To find a minimum direct gap of 0.274 eV, within 0.060 eV, among 12 crystals of space group R3m, I ran RPBE calculations in GPAW for one candidate after another. These values refer to structures relaxed beforehand with PBEsol.

The mean atomic mass of each candidate is already known and is listed below.

| candidate | mean atomic mass (u) |
|---|---|
| CdPbTe2 | 143.7 |
| ZnCdTeSe | 96.1 |
| Cs3Rb5O4 | 74.2 |
| InAuAsCl | 105.5 |
| InAgAsCl | 83.3 |
| LiInAsCl | 58.0 |
| LiInH2F2 | 27.0 |
| ZnBeTeSe | 70.2 |
| AlInAs2 | 72.9 |
| TiSiC2 | 25.0 |
| ScAgS2 | 54.2 |
| B2PN | 16.7 |

Among crystals of space group R3m, a higher mean atomic mass has generally gone together with a smaller minimum direct gap in earlier results. The selection here is guided accordingly. Starting with LiInH2F2, the result is 3.028 eV. Since the result is above the target, I chose a crystal with a higher mean atomic mass, namely InAuAsCl (105.5 u), which gave 0.303 eV. This crystal is therefore the one that was sought.